## Biaxial strain in its plane as a control parameter for the ionisation energy of HfSn3S8 (single layer)

Calculations with LDA in SIESTA are used to locate the biaxial strain in its plane at which HfSn3S8 (single layer) has an ionisation energy of 6.593 eV, within 0.010 eV. Calculations are available only at -1, 0, +1 and +2 %.

The first run, at 0 %, gives 6.688 eV.

Since the result is too high and its dependence on the setting is not yet known, a second run follows at +1 %. It yields 6.772 eV.

A straight line through the last two runs reaches the target at about −1.1 %. The nearest available setting is −1 %, which gives 6.596 eV.

This lies within the tolerance, and the search ends after three runs.

The table below lists all runs described above in the order in which they were carried out.

| strain (%) | ionisation energy (eV) |
|---|---|
| 0 | 6.688 |
| 1 | 6.772 |
| −1 | 6.596 |